## The volume per atom of Ni2Cu (I4/mmm) as a function of biaxial strain in the (001) plane

The question is which biaxial strain in the (001) plane gives Ni2Cu (I4/mmm) a volume per atom of 10.810 Å³, within 0.010 Å³. Runs at several settings with PBEsol in VASP 6.6.1 answer it. For reference, the available settings are -1, 0, +1 and +2 %, and no others.

A first run is made at 0 %. The result is 10.677 Å³.

The value so far is too low. Since stretching a crystal usually gives it more volume, the next run moves to +2 %, which gives 10.806 Å³. The result meets the target within the tolerance, which ends the search after two runs.